The target is a density of 5.197 g/cm³ for AlGa3InSb5 (R3m), within 0.006 g/cm³, and the setting to find is the strain along [1-100] under uniaxial stress. The runs used PET-MAD-S 1.6 in UPET 0.3.1. The setup allows runs at -1.5, 0, +1.5 and +3 % and at no other settings.

The first run, at 0 %, gives 5.274 g/cm³. The value so far is too high. Since stretching a crystal usually lowers its density, the next run was +1.5 %, which gave 5.235 g/cm³. The linear estimate from the last two runs is about +3.0 %. The closest setting available is +3 %, giving 5.194 g/cm³. This lies within the tolerance of the target, which ends the search.